Goal: find, among 9 crystals that contain arsenic, one with a band gap of 0.63 eV (±0.05 eV). Each candidate is calculated in turn with LDA in PySCF. Geometries come from an earlier relaxation with PBE. For all candidates the mean atomic mass is known already:

| candidate | mean atomic mass (u) |
|---|---|
| Cd3AsP (Cmme) | 89 |
| AlIn2As2P (Cm) | 73 |
| Nb2AsP (Imm2) | 73 |
| Al5Sb2As2P (C2) | 56 |
| Al4As3P (P-43m) | 45 |
| Al5AsP4 (R3m) | 33 |
| Al4AsP3 (P-43m) | 34 |
| Al2SbAs (P-4m2) | 63 |
| AlGaAsN (Pmc2_1) | 46 |

For crystals that contain arsenic, previous calculations show mean atomic mass and band gap mostly moving in opposite directions: a higher mean atomic mass, a smaller band gap. The choice follows from that.

1. First up: Al5AsP4, giving 1.31 eV.
2. Too high. A higher mean atomic mass should help, so Al5Sb2As2P (56 u) comes next and yields 1.26 eV.
3. Since the value is too high, the next candidate is AlIn2As2P, whose mean atomic mass is higher (73 u). Result: 0.26 eV.
4. A straight line through the last two results puts the target at a mean atomic mass of about 67 u. Closest among those left is Al2SbAs (63 u), which gives 0.62 eV.

This crystal fits, so the search stops.